Question: at which biaxial strain in the (100) plane does the strain normal to the plane of TiSiO4 (P2) reach 0.314 %, within 0.030 %? The answer is obtained from rigid-ion Morse calculations in LAMMPS. Calculations are available only at -3, -1.5, +1.5 and +3 %.

Starting at -1.5 %, the value obtained is 0.113 %.

It is known that a crystal that is stretched in a plane usually gets thinner across it. As the value so far is too low, the search continued with -3 %. The result was 0.313 %.

This is within the tolerance of the target, and the search ends.